We want to find the pressure that brings the mean nearest-neighbour distance of ScCu2 (I4/mmm) to 2.620 Å, within 0.007 Å. The mean nearest-neighbour distance is calculated with PET-OMat-S, using UPET. The available settings are limited to 0, 2.5, 5 and 10 GPa, and no runs are possible between or beyond them.

We start at 2.5 GPa, which gives 2.658 Å. The value so far is too high. Since pressure usually brings the atoms closer together, the next run moves to 10 GPa, which gives 2.605 Å. Because the target lies between the values found at 2.5 GPa and 10 GPa, the setting 5 GPa in between is tried. It gives 2.638 Å. Since 5 GPa and 10 GPa are adjacent settings and their results enclose 2.620 Å without meeting the tolerance, no setting satisfies the search. The nearest result, 2.605 Å, belongs to 10 GPa. Linear interpolation between the two results suggests about 7.7 GPa for 2.620 Å.